Out of 8 crystals of space group C2, one with a minimum direct gap of 1.16 eV is sought, within 0.10 eV. Each candidate is calculated in turn with LDA in the unnamed plane-wave code. Previous calculations provide the formation energy for all candidates:

\begin{tabular}{lr}
\hline
candidate & formation energy (eV/atom) \\
\hline
LaNb2AlO8 & -3.1575 \\
Mg5CdTe6 & -0.7377 \\
Li2TaNbO6 & -2.8805 \\
LaYNb2O8 & -3.4949 \\
LaScNb2O8 & -3.4023 \\
LaLuNb2O8 & -3.4636 \\
In4SeS5 & -0.6309 \\
Li2S3N2O3 & -0.6765 \\
\hline
\end{tabular}

For crystals of space group C2, earlier results show that the minimum direct gap is mostly smaller where the formation energy is higher. This helps in choosing which candidate to try.

The first calculation, for Li2S3N2O3, gives 0.94 eV. That is too low, so the next candidate has a lower formation energy: Mg5CdTe6, with −0.7377 eV/atom. It gives 1.14 eV. This crystal is the one that was looked for, and the search ends after two runs.